The share of Si replaced by Ge that gives HfSiS (P4/nmm) a chosen Young's modulus

At which share of Si replaced by Ge does the Young's modulus of HfSiS (P4/nmm) reach 245.25 GPa? A deviation of 1.00 GPa is allowed. The runs use PBEsol in VASP. The settings at which a calculation may be performed are restricted to 0, 25, 50, 75 and 100 %.

The search begins at 0 %. There the value is 253.31 GPa. The first run used a setting at one end of the range. Its result was too high. Only settings on one side remain. The next run uses 50 %. It gives 239.67 GPa. A linear estimate from the last two runs points to about 30 %. The run at 25 % is the nearest possible. Its value is 244.75 GPa. The target is 245.25 GPa, and this is within the tolerance. We stop here.

Here are all the runs described above. They are listed in the order they were made.

| share replaced (%) | Young's modulus (GPa) |
|---|---|
| 0 | 253.31 |
| 50 | 239.67 |
| 25 | 244.75 |